Which of the crystals that contain antimony has the wanted maximum zone-centre phonon frequency without LO shift

I want to find, among 9 crystals that contain antimony, one with a maximum zone-centre phonon frequency without LO shift of 269 cm⁻¹ within 20 cm⁻¹. Each candidate is calculated separately with PET-OMAD-S in UPET.

The mean atomic mass of each candidate is already known and listed below.

```
candidate             mean atomic mass (u)
SrCaSbI (Pmmm)                       94.09
ScAl2Ga4SbN8 (I-4m2)                 38.23
Ta2SbPS2 (Cm)                        96.46
CdGeSbP (R3m)                        84.44
AlGaSbAs (R3m)                       73.35
AlIn4Sb4P (P4mm)                    100.43
In6SbAs5 (Cm)                        98.77
In4B2Sb2AsP3 (Cm)                    74.36
AlGa7Sb8 (P3m1)                      93.07
```

Earlier results for crystals that contain antimony show that those with a higher mean atomic mass mostly have a lower maximum zone-centre phonon frequency without LO shift. I use this to choose the next candidate. For ScAl2Ga4SbN8, my first candidate, I obtain 661 cm⁻¹. The value is too high, so the next candidate is In4B2Sb2AsP3, with a higher mean atomic mass of 74.36 u. It yields 762 cm⁻¹. This is against the rule of thumb: In4B2Sb2AsP3 lies further from the target. Other factors besides the mean atomic mass matter, so I keep searching. To bring the value down I need a higher mean atomic mass, so I calculate AlIn4Sb4P (100.43 u) and find 260 cm⁻¹. With 260 cm⁻¹, AlIn4Sb4P is close enough to 269 cm⁻¹. The search took three runs.